Searching crystals of space group P4/mmm that contain oxygen for a given longitudinal speed of sound

Which of 11 crystals of space group P4/mmm that contain oxygen has a longitudinal speed of sound of 4.8 km/s, to within 0.1 km/s? The longitudinal speed of sound is calculated with PBEsol in VASP 6.6.1, one candidate at a time. Each candidate has a known volume per atom from earlier calculations. They are as follows.

\begin{tabular}{lr}
\hline
candidate & volume per atom (Å³) \\
\hline
SrCaTi2O6 & 11.596 \\
Ca2TaAlO6 & 11.544 \\
Sr2SeO & 24.334 \\
BaMgO2 & 16.382 \\
CdCoO2 & 11.340 \\
Lu2ScAlO6 & 11.015 \\
RbLaSn2O6 & 13.560 \\
Ba2TaAlO6 & 12.832 \\
Sr2TaAlO6 & 12.007 \\
Ba2NbFeO6 & 13.176 \\
Sr2AlBiO6 & 12.922 \\
\hline
\end{tabular}

Among crystals of space group P4/mmm that contain oxygen, a larger volume per atom has mostly gone with a lower longitudinal speed of sound in earlier results. The search uses this as a guide, within crystals of space group P4/mmm that contain oxygen.

For Sr2TaAlO6, the first candidate, the longitudinal speed of sound is 7.2 km/s.

Since the value is too high, Sr2SeO is chosen for its larger volume per atom of 24.334 Å³. Its result is 4.8 km/s.

The crystal matches the target of 4.8 km/s, so no further crystals need checking.